### Selecting a crystal by its density of states near the Fermi level from among crystals that contain molybdenum

We search 14 crystals that contain molybdenum for one whose density of states near the Fermi level equals 0.59 states/eV per atom within 0.04 states/eV per atom. Each candidate requires a calculation with LDA, carried out in VASP. The following table gives the mean nearest-neighbour distance of the candidates, as obtained in earlier calculations.

```
candidate	mean nearest-neighbour distance (Å)
NiMo3 (Pm-3n)	2.47
TaMoN (R3m)	2.12
MoB2 (P6/mmm)	1.95
MoB (I4_1/amd)	2.07
TiMo (Cmme)	2.63
TiCu2Mo (P4mm)	2.56
TaMoN2 (P-6m2)	2.16
TiMo2N (P4/nmm)	2.17
WMo7 (P2/m)	2.70
Ta3Mo (P4/mmm)	2.79
GaMo3 (Pm-3n)	2.52
TiAlMo2 (Heusler)	2.68
NbMoB4 (Pmmm)	1.96
Mo4N3 (I4/mmm)	2.10
```

Among crystals that contain molybdenum, a larger mean nearest-neighbour distance has mostly been found together with a higher density of states near the Fermi level in earlier results. The search makes use of this.

The first candidate is MoB, and its density of states near the Fermi level comes out as 0.32 states/eV per atom.

This is too low, so a crystal with a larger mean nearest-neighbour distance is chosen next: TiMo2N, with a mean nearest-neighbour distance of 2.17 Å. It gives 0.58 states/eV per atom.

Since this is within the tolerance, this crystal is the one that was looked for.